Finding the pressure at which La2WS6 (R-3) reaches a given volume per atom

Which pressure gives La2WS6 (R-3) a volume per atom of 20.1 Å³, within 0.1 Å³? Runs with PET-OMAD-S in UPET settle the question. Calculations are available only at the following settings: 0, 1.5, 3 and 4.5 GPa.

Starting at 0 GPa, the value comes out as 22.6 Å³.
Because pressure lowers the volume per atom and the value so far is too high, 3 GPa is the setting to try next. It gives 20.7 Å³.
A straight line through the last two runs reaches the target at about 3.9 GPa. The nearest available setting, 4.5 GPa, gives 20.1 Å³.
With this value inside the tolerance, the search is complete after three runs.

All runs, in the order performed, are collected in the table below.

| pressure (GPa) | volume per atom (Å³) |
|---|---|
| 0 | 22.6 |
| 3 | 20.7 |
| 4.5 | 20.1 |